The question is at which thickness of a film with (110) faces the mean nearest-neighbour distance of ZnS (zinc blende) reaches 2.2716 Å, within 0.0020 Å. Calculations with PET-MAD-S 1.6 in UPET answer it. Calculations are available only at 5.7, 9.5, 13.3 and 17.1 Å.

The search starts at 17.1 Å, which gives 2.3040 Å.

The value from the first run, made at an extreme setting, exceeds the target. With the search thus confined to one side, 9.5 Å follows and gives 2.2854 Å.

Since the last step fell short in the right direction, the next run goes on to 5.7 Å and gives 2.2719 Å.

This lies within the tolerance, and the search ends after three runs.